**Screening point defects in crystals that contain indium for a set value of substitution energy**

Which of 12 point defects in crystals that contain indium has a substitution energy of -1.06 eV, within 0.10 eV? The substitution energy is calculated with r2SCAN in the unnamed plane-wave code, one candidate at a time.

The distance to the site's neighbours of each candidate is known from earlier calculations and is listed below.

| candidate | crystal structure | defect | mean distance to neighbours (Å) |
|---|---|---|---|
| Al3InN4 | P3m1 | Ge-doped, cell of 32 atoms | 1.90 |
| Sc2GaIn2N5 | Cm | C-doped, cell of 30 atoms | 2.29 |
| InTlP2 | Cm | Ge-doped, −2% biaxial strain in the (11-20) plane, cell of 36 atoms | 2.41 |
| AlIn5Sb2P4 | P3m1 | Sn-doped, cell of 36 atoms | 2.73 |
| InPd | CsCl type | Fe-doped, cell of 32 atoms | 2.76 |
| Th3In5 | Cmcm | Hg-doped, cell of 32 atoms | 3.26 |
| Nb3In | Pm-3n | Ge-doped, cell of 32 atoms | 2.87 |
| YAlInN3 | P3m1 | Zn-doped, cell of 54 atoms | 2.28 |
| In3Au2Sn | R3m | As-doped, cell of 24 atoms | 2.83 |
| GaInO3 | P6_3/mmc | Ni-doped, cell of 40 atoms | 1.91 |
| InS | Pnnm | Cd-doped, cell of 32 atoms | 2.65 |
| InHO2 | Pmn2_1 | P-doped, cell of 32 atoms | 1.93 |

The choice is guided by earlier results for point defects in crystals that contain indium. In these, a larger distance to the site's neighbours mostly accompanies a lower substitution energy. Starting with Ge-doped InTlP2, the result is 1.37 eV. This is too high, so a crystal with a larger distance to the site's neighbours is next: Ge-doped Nb3In, with 2.87 Å. It gives -1.11 eV. The search is complete. This crystal is the one that was looked for.